The question for K2GaBO4 (F-43m) is at which pressure its maximum zone-centre phonon frequency without LO shift reaches 1089.9 cm⁻¹, within 5.0 cm⁻¹. We are answering it with PBEsol calculations in the unnamed code. The available settings are 0, 2.5, 5 and 7.5 GPa, and nothing in between can be run.

Starting from 5 GPa, we get 1078.7 cm⁻¹.

That is too low, and one run doesn't tell us which way to go, so we tried 0 GPa next. It gives 1021.0 cm⁻¹.

Wrong direction. Switching to the other side, at 7.5 GPa, we get 1105.1 cm⁻¹.

No setting meets the tolerance. The neighbours 5 GPa and 7.5 GPa bracket the target of 1089.9 cm⁻¹, with 5 GPa nearer at 1078.7 cm⁻¹. Drawing a straight line between their results, we would expect 1089.9 cm⁻¹ at about 6.1 GPa.